# Adjusting share of Se replaced by S to obtain a given density for InCuSe2 (I-42d)

Aim: the share of Se replaced by S that brings the density of InCuSe2 (I-42d) to 5.78 g/cm³, within 0.05 g/cm³. Method: PBEsol in the unnamed code. My calculations are restricted to the settings 0, 25, 50, 75 and 100 %, so I cannot evaluate any value in between.

At 75 %, the first calculation yields 5.13 g/cm³.

The result falls short of the target. To see which way to move, I make a second run at 100 %, which gives 4.85 g/cm³.

From a straight line through the last two results, I expect the target near 17 %. At 25 %, the nearest setting I can use, the result is 5.60 g/cm³.

Drawing a straight line through the last two runs puts the target at roughly 7 %. I take 0 %, the nearest available, and get 5.80 g/cm³.

That meets the target of 5.78 g/cm³ within the tolerance, and the search ends after four runs.